For TiPtSn (half-Heusler), the biaxial strain in the (001) plane giving a mean nearest-neighbour distance of 2.6719 Å, with a tolerance of 0.0020 Å, was searched for. The calculations were carried out at the PBEsol level using SIESTA 5.4.2. For this search, computations are limited to the settings -3, -1.5, 0, +1.5 and +3 %.

At -1.5 %, a value of 2.6611 Å was obtained in the first run.

A value that is too low has been obtained up to this point. Since stretching a crystal usually moves its atoms apart, the setting +1.5 % is selected next, and the result is 2.6848 Å.

A linear estimate from the two most recent runs gives about -0.1 %. Since 0 % is the nearest available setting, it was used. The result was 2.6720 Å.

The tolerance is met, and the search is concluded with three runs in total.